### Screening crystals that contain phosphorus by maximum zone-centre phonon frequency without LO shift

The search covers 11 crystals that contain phosphorus. Target: a maximum zone-centre phonon frequency without LO shift of 482 cm⁻¹, within 20 cm⁻¹. Each candidate is calculated in turn, with PET-MAD-S 1.6 in UPET.

Earlier calculations supply the bulk modulus for each candidate. The table below gives them.

| candidate | structure | bulk modulus (GPa) |
|---|---|---|
| Mo2SbP | P-6m2 | 168.3 |
| Ga6SbPS4 | C2/m | 54.5 |
| GaIn5SbP5 | Pmm2 | 62.0 |
| B5SbP4 | Imm2 | 159.1 |
| NbPF | Cmmm | 128.1 |
| In2PN | P3m1 | 89.9 |
| Al7GaP8 | Pm | 81.4 |
| In5SbP4 | Imm2 | 59.2 |
| Ta4Nb4As3P5 | Pm | 166.9 |
| AlGaSbP | P3m1 | 59.8 |
| B3SbAsP | P3m1 | 134.6 |

Earlier results for crystals that contain phosphorus show a trend. Those with a higher bulk modulus mostly have a higher maximum zone-centre phonon frequency without LO shift. This guides the choice.

First up: B5SbP4, with a calculated maximum zone-centre phonon frequency without LO shift of 795 cm⁻¹.

The result exceeds the target. So the search moves to a lower bulk modulus, picking Al7GaP8 (81.4 GPa). The result is 435 cm⁻¹.

A straight line through the last two results points to a bulk modulus of roughly 91.5 GPa. Among those left, In2PN is nearest with 89.9 GPa. Its result is 501 cm⁻¹.

This crystal fits the requirement. No further candidates are needed.